One candidate at a time, LDA calculations in Quantum ESPRESSO give the effective electron mass of 14 crystals that contain magnesium, until one reaches 0.370 mₑ within 0.010 mₑ.

The minimum direct gap of each candidate is known from earlier calculations:

<table>
<tr><th>candidate</th><th>structure</th><th>minimum direct gap (eV)</th></tr>
<tr><td>MgSiO3</td><td>C2/m</td><td>5.034</td></tr>
<tr><td>MgSiO3</td><td>Pbcn</td><td>4.794</td></tr>
<tr><td>Mg2SiGeN4</td><td>Pc</td><td>3.806</td></tr>
<tr><td>CaMg3O8</td><td>R-3</td><td>3.444</td></tr>
<tr><td>MgZnSe2</td><td>P3m1</td><td>1.550</td></tr>
<tr><td>CaMg2PN</td><td>P4/mmm</td><td>0.328</td></tr>
<tr><td>MgZn2Se3</td><td>P3m1</td><td>1.460</td></tr>
<tr><td>MgZn2O3</td><td>Cmc2_1</td><td>1.727</td></tr>
<tr><td>MgZn4S5</td><td>R3m</td><td>2.166</td></tr>
<tr><td>KMgSb</td><td>P4/nmm</td><td>1.300</td></tr>
<tr><td>MgSe</td><td>wurtzite</td><td>2.539</td></tr>
<tr><td>MgZnSeS</td><td>P3m1</td><td>1.891</td></tr>
<tr><td>MgCdTe2</td><td>R3m</td><td>1.246</td></tr>
<tr><td>MgSnO3</td><td>R-3</td><td>3.084</td></tr>
</table>

In crystals that contain magnesium, earlier results link a larger minimum direct gap mostly to a larger effective electron mass. This trend guides which candidate comes next.

The effective electron mass of MgZn4S5, the first candidate, comes out as 0.178 mₑ.

Too low, so we move to a larger minimum direct gap: MgSnO3, with 3.084 eV, gives 0.302 mₑ.

The last two results, joined by a straight line, point to a minimum direct gap of about 3.587 eV. The nearest candidate left is CaMg3O8 (3.444 eV), which gives 1.576 mₑ.

Of the values computed in three runs, the one for MgSnO3 (0.302 mₑ) came closest. By those results and the search rule, the wanted crystal should have a minimum direct gap between 3.084 eV and 3.444 eV. No untried candidate falls there, so the search ends without a result.